We want the pressure at which GaN (wurtzite) has a minimum direct gap of 2.38 eV, to within 0.02 eV. The runs use PBEsol in VASP 6.6.1. The available settings are 0, 4, 8 and 16 GPa. There are no runs at any other setting.

At 0 GPa, the result is 1.90 eV. We started at one end of the settings and landed too low. So the search continues on the only side left, with 4 GPa, giving 2.03 eV. A linear estimate from the last two runs gives about 14.8 GPa. The closest available setting is 16 GPa, and it gives 2.38 eV. That is close enough to 2.38 eV, within the tolerance, so the search ends after three runs.